The question here is at which pressure the volume per atom of MoSi2 (I4/mmm) reaches 13.08 Å³, within 0.03 Å³. We answer it with PET-OMAD-S calculations in UPET. For this question the available settings are 0, 3, 6 and 12 GPa. Intermediate values cannot be run.

A first run at 6 GPa yields 12.90 Å³. The result so far is too low, and pressure lowers the volume per atom. On that basis the search continues with 3 GPa, which returns 13.08 Å³. This meets the target of 13.08 Å³ within the tolerance, so no further runs are needed.